This memo describes a search among 8 crystals with the wurtzite structure for a crystal whose minimum direct gap is 1.6 eV, within 0.2 eV. Each candidate is calculated in turn with SCAN in GPAW 26.7.0. All calculations used structures that had been relaxed beforehand with PBEsol. The table below lists the mean atomic mass of each candidate, which is already known.

| candidate | mean atomic mass (u) |
|---|---|
| ZnO | 41 |
| BN | 12 |
| SiSn | 73 |
| SnC | 65 |
| CdTe | 120 |
| SiC | 20 |
| GaN | 42 |
| AlN | 20 |

Among crystals with the wurtzite structure, a higher mean atomic mass has mostly gone together with a smaller minimum direct gap in earlier results, and the search uses this to choose the next candidate.

1. The search begins with SiC. Its minimum direct gap is 4.5 eV.
2. Since the value is too high, the next choice is SnC, with a higher mean atomic mass of 65 u. The result is 1.1 eV.
3. Since the value is too low, the next choice is GaN, with a lower mean atomic mass of 42 u. The result is 2.4 eV.

After three runs, the search ends without a match. The results so far, together with the rule that guided the search, place the wanted crystal at a mean atomic mass between 42 u and 65 u. None of the remaining candidates falls in that range. The closest result was that of SnC, at 1.1 eV.